Which of 14 films with (110) faces has an ionisation energy of 5.020 eV, to within 0.070 eV? The ionisation energy is calculated with SCAN in VASP, one candidate at a time. The crystal structures had been relaxed beforehand with PBE.

Earlier calculations have provided the band gap for every candidate. These are collected in the following table.

```
candidate     crystal structure                     film  band gap (eV)
RbKIBr(110)              P4/mmm                   14.1 Å           4.60
MgSiN2(110)               I-42d                    9.8 Å           2.99
InAs(110)           zinc blende                   10.9 Å           0.75
CsCl(110)             rock salt                   22.5 Å           4.85
Si2N2O(110)              Cmc2_1                   18.9 Å           4.19
PbSe(110)             rock salt                   19.8 Å           0.48
Ge(110)                 diamond         18.3 Å, H-capped           0.41
KCl(110)              rock salt                   13.5 Å           5.06
MgGeP2(110)               I-42d                    4.1 Å           1.55
NaBr(110)             rock salt                    8.5 Å           4.39
HgTe(110)           zinc blende                    9.4 Å           0.58
In2SbAs(110)                  –   9 Å, As at the surface           0.64
PbS(110)              rock salt                    8.5 Å           1.61
GaSb(110)                     –  11 Å, Sb at the surface           0.46
```

For films with (110) faces, earlier results indicate that the ionisation energy is mostly higher where the band gap is larger. We let this steer the search. Starting with Si2N2O(110), the calculation gives 6.988 eV. Since the value is too high, we choose Ge(110), with a smaller band gap of 0.41 eV, and obtain 4.445 eV. A straight line through the last two results puts the target at a band gap of about 1.26 eV. Of the candidates left, MgGeP2(110) (1.55 eV) comes nearest, and it gives 5.898 eV. Drawing a straight line through the two most recent results, we expect the target near a band gap of 0.86 eV. The closest remaining candidate is InAs(110), at 0.75 eV, which yields 5.048 eV. So this is the crystal we were seeking, and no further candidates need be examined.